The task is to find, among 12 crystals of space group I-4, a crystal whose effective hole mass is 0.279 mₑ to within 0.040 mₑ. Each candidate is calculated in turn with PBE, using GPAW 26.7.0. Before these calculations, all structures were relaxed with a different method, PBEsol.

The table below lists the minimum direct gap of every candidate, taken from earlier calculations.

```
candidate   minimum direct gap (eV)
Zn4SiGeO8                     2.509
Al4GaP5                       2.066
MgCd4O5                       0.340
Ga4SbAsP2                     0.810
Si4SnC5                       2.142
LiIn2AuSe4                    0.390
Al5As4P                       1.885
Al4GaAs5                      1.655
GaInB2N4                      2.941
Si4GeC5                       2.066
Si4PbC5                       2.428
GaCu2BiSe4                    1.042
```

Among crystals of space group I-4, earlier results show that the effective hole mass is mostly larger when the minimum direct gap is larger, which gives us a sensible order in which to test the candidates.

We begin the search with Al4GaP5, obtaining an effective hole mass of 0.326 mₑ. Since we are above the target, the next candidate should have a smaller minimum direct gap. We choose Al5As4P, whose minimum direct gap is 1.885 eV, and get 0.264 mₑ. With this result the search is over, because this crystal is the one being sought.